At what biaxial strain in the (001) plane does the strain normal to the plane of Sr2TaAlO6 (P4/mmm) reach −0.645 %, within 0.100 %? Calculations with PBEsol in VASP 6.6.1 are used to answer this. The available runs are limited to the settings -2, -1, +1 and +2 %.

The first calculation, at −1 %, yields 0.705 %. It is known that a crystal that is stretched in a plane usually gets thinner across it. With the current value too high, the appropriate next setting is therefore +1 %, giving −0.647 %. That result lies within the tolerance, and the search is complete.